### Determination of the strain along [100] under uniaxial stress at which ZnBe3SeO3 (Pm) attains a target band gap

It was to be determined at which strain along [100] under uniaxial stress the band gap of ZnBe3SeO3 (Pm) comes to 0.413 eV within 0.009 eV. Calculations were performed with Quantum ESPRESSO 7.5 at the PBEsol level. For this search, computations are limited to the settings -1.5, -0.75, 0, +0.75 and +1.5 %.

At 0 %, a value of 0.330 eV was obtained in the first run. The first value lies below the target. To establish which way to proceed, a second run was carried out at +0.75 %. The result was 0.280 eV. The last two results, joined by a straight line, place the target at about -1.24 %. At -1.5 %, the nearest setting available, 0.417 eV was obtained. This lies within the tolerance, and the search is ended.